## The volume per atom of RbLaF4 (R-3m) as a function of biaxial strain in the (0001) plane

At which biaxial strain in the (0001) plane does the volume per atom of RbLaF4 (R-3m) come to 17.676 Å³, within 0.020 Å³? We answer this with LDA calculations in GPAW. Calculations are available only at -0.8, 0, +0.8 and +1.6 %.

A first run at -0.8 % returns 17.519 Å³.

The value so far is too low. Since stretching a crystal usually gives it more volume, the next run used 0 %, which gave 17.673 Å³.

This result lies within the tolerance, which ends the search after two runs.